### Search among crystals that contain potassium for a crystal with a prescribed maximum atomic spin moment

To find a crystal among 12 crystals that contain potassium with a maximum atomic spin moment of 3.3 μB (within 0.1 μB), candidates were calculated one after another at the PBE level using the unnamed plane-wave code.

For each candidate, the table below gives the mean nearest-neighbour distance obtained in earlier calculations.

| candidate | structure | mean nearest-neighbour distance (Å) |
|---|---|---|
| KBa3Ru2O9 | P6_3/mmc | 2.14 |
| KTi2TaO6 | P4mm | 1.99 |
| KCa2OsO6 | Fm-3m | 2.15 |
| RbKNiO2 | Cmcm | 2.15 |
| K4CrPtF12 | R-3m | 2.14 |
| Rb3KNi2O4 | Amm2 | 2.17 |
| K2MgFeF6 | C2/m | 2.19 |
| KHf2TiO6 | Fm-3m | 2.22 |
| K3MoCl6 | Fm-3m | 2.78 |
| KMnP2S7 | C2 | 2.19 |
| KGdIr2S6 | P4/mmm | 2.52 |
| KCr2As2 | I4/mmm | 2.67 |

Among crystals that contain potassium, a larger mean nearest-neighbour distance has mostly gone with a larger maximum atomic spin moment in earlier results, and the choice of candidates is guided by this.

We began with KTi2TaO6, whose maximum atomic spin moment comes out as 0.9 μB.

As the result is too low, K2MgFeF6 was taken next because of its larger mean nearest-neighbour distance, 2.19 Å, and it gives 3.4 μB.

As this value agrees with 3.3 μB within the tolerance, this is the crystal sought, and the search ends here.